This search looks for the biaxial strain in the (010) plane at which the mean nearest-neighbour distance of BN (Fmm2) equals 1.42 Å, with a tolerance of 0.01 Å. The calculations are done with LDA in VASP. No setting other than -3, -1.5, 0, +1.5 and +3 % is available for a run.

Starting at 0 %, the calculation returns 1.44 Å. So far the result is too high. It is known that stretching a crystal usually moves its atoms apart. The search therefore moves to -1.5 %, which gives 1.42 Å. The result of 1.42 Å at -1.5 % lies within the tolerance. The search ends after two runs.